Search among 11 crystals that contain tantalum for a density of states near the Fermi level of 0.57 states/eV per atom, within 0.02 states/eV per atom. Method: r2SCAN in the unnamed code, one candidate per run. The volume per atom of each candidate is known from earlier calculations:

```
candidate  structure  volume per atom (Å³)
HfTa2C3         Immm                 11.50
Ta2WMoC4        Pmm2                 10.92
TaAlCN          P3m1                 12.50
TaNbMo2         P2/m                 16.67
TiTa2CrW2       C2/m                 16.23
Ta2Se5          Cmmm                 28.35
TiTaW2          Cmm2                 16.55
TaVN2           Pmm2                  9.72
TaNb4CN4        P3m1                 10.96
TaMo          P4/nmm                 16.70
Ta2CuRu         P4mm                 15.32
```

The choice relies on earlier results for crystals that contain tantalum: where the volume per atom is larger, the density of states near the Fermi level is mostly higher.

The search begins with HfTa2C3, which gives 0.26 states/eV per atom. That is too low. Next comes a crystal with a larger volume per atom: TaMo, at 16.70 Å³. It gives 0.58 states/eV per atom. With a target of 0.57 states/eV per atom, this crystal meets the criterion, and no further crystals are needed.